We search for the biaxial strain in the (001) plane that brings the in-plane stress of FePt (P4/mmm) to -4.300 GPa. The tolerance is 0.400 GPa. All runs use LDA in VASP 6.6.1. Calculations can be done for -1, -0.5, +0.5 and +1 % and for no other setting.

The first run, at +0.5 %, gives 1.878 GPa.

The value so far is too high. We know that more stretching needs more tensile stress. This points to -1 % as the next setting. It gives -4.137 GPa.

The tolerance is met, so the search ends. It took two runs in total.